# Determination of the biaxial strain in the (001) plane that gives ScRu (CsCl type) a prescribed Fermi velocity

For ScRu (CsCl type), the biaxial strain in the (001) plane is sought at which the Fermi velocity equals 5.353 ×10⁵ m/s, within 0.007 ×10⁵ m/s. Calculations with PBEsol, carried out in the unnamed plane-wave code, provide the answer. Only the settings -1, -0.5, 0, +0.5 and +1 % are accessible to calculation.

At 0 %, the starting point, the result is 5.321 ×10⁵ m/s. This is too low. Since a single run does not show in which direction to proceed, a second run is made at -1 %. It gives 5.376 ×10⁵ m/s. A linear estimate from the last two results places the target near -0.58 %. The run is therefore made at -0.5 %, the closest setting available, and yields 5.351 ×10⁵ m/s. This result agrees with the target of 5.353 ×10⁵ m/s within the tolerance, and the search ends after three runs.